The aim is to find, among 8 crystals of space group C222_1, one with a band gap of 4.211 eV ± 0.100 eV. Candidates are calculated one by one with r2SCAN in VASP. Relaxation of the structures was done earlier with PBEsol, not with the method used here. The mean atomic mass of each candidate is already known. It is listed below.

| candidate | mean atomic mass (u) |
|---|---|
| Ga2InN3 | 49 |
| SnSiO4 | 35 |
| NaLiAl2O4 | 18 |
| NaLiAl2S4 | 27 |
| Na2ZnSnO4 | 37 |
| Y3TaO7 | 51 |
| LaGaSb2 | 113 |
| SrMnO3 | 38 |

Among crystals of space group C222_1, earlier results link a higher mean atomic mass to a smaller band gap in most cases. We use this to choose. The first candidate is LaGaSb2. Its band gap comes out at 0.000 eV. The result falls short of the target. We move to SrMnO3, with a lower mean atomic mass of 38 u, and get 1.657 eV. Too low. Next is NaLiAl2O4, whose mean atomic mass is lower at 18 u. The result is 4.806 eV. A linear estimate from the last two results gives a mean atomic mass of about 22 u. The closest remaining candidate is NaLiAl2S4 (27 u), which gives 4.169 eV. This meets the target of 4.211 eV. The search ends here.